Progress report: searching crystals that contain selenium for a chosen volume per atom

Among 12 crystals that contain selenium, we want one with a volume per atom of 22.8 Å³, accepting a deviation of up to 0.5 Å³. The candidates are run one by one with PET-OMat-S+D3(BJ) in UPET 0.3.1. For each candidate we already know the mean atomic mass, as shown below.

| candidate | structure | mean atomic mass (u) |
|---|---|---|
| Bi6Te3Se2S4 | Cm | 128 |
| CuAg2PSe4 | I-4 | 78 |
| SeI2 | rutile | 111 |
| W2SeS3 | Cm | 90 |
| Sb2As2Te3SeS2 | P-1 | 92 |
| W4Se3S5 | P1 | 94 |
| Zn3HgSe4 | Pm | 89 |
| Sb2Te2Se | R3m | 116 |
| Mo2Se3S | P-3m1 | 77 |
| HfSe2 | rutile | 112 |
| AlInSe3 | R3c | 76 |
| Sn5Se7S3 | Cm | 83 |

We let earlier results guide the search. For crystals that contain selenium, those with a higher mean atomic mass have mostly shown a larger volume per atom.

Our first calculation was for SeI2. Its volume per atom is 40.9 Å³.

Too high. We therefore moved to a lower mean atomic mass and took AlInSe3, with 76 u. It yields 22.7 Å³.

With this value inside the tolerance, the search is complete and this crystal is the answer.